**Finding the right pressure for a chosen c-axis phonon-limited resistivity at 300 K in Ni3Sn2S2 (R-3m)**

The goal is a c-axis phonon-limited resistivity at 300 K of 53.5 μΩ cm for Ni3Sn2S2 (R-3m), give or take 1.0 μΩ cm. The question is what pressure gets there. We use PBEsol calculations in the unnamed code to find out. Runs were possible at a fixed set of settings only. These were 0, 2.5, 5 and 7.5 GPa.

The first run is at 0 GPa. It gives 80.2 μΩ cm. The first run sat at one end of the range of settings, and its value was too high. That leaves only settings on one side. The next run uses 2.5 GPa. It gives 67.7 μΩ cm. A linear estimate puts the target at roughly 5.3 GPa. We try 5 GPa, the nearest setting, and get 60.3 μΩ cm. A linear estimate from the last two results points to about 7.3 GPa. We run the closest setting, 7.5 GPa, and get 54.1 μΩ cm. That is within the tolerance, and the search ends.